# Adjustment of share of Zn replaced by Hg to a target mean nearest-neighbour distance in MgZn3Cd2O6 (Cm)

We determine the share of Zn replaced by Hg for which the mean nearest-neighbour distance of MgZn3Cd2O6 (Cm) comes to 2.07 Å, within 0.01 Å, by a sequence of calculations with PBEsol in VASP. At settings other than 0, 33.3, 66.7 and 100 %, no runs could be done.

The search begins at 100 %, where the result is 2.13 Å. The first run was made at one end of the available range of settings, and its value was too high. Only settings on one side therefore remain, and the next run, at 66.7 %, gives 2.07 Å. Since this value satisfies the tolerance, the search terminates after two runs.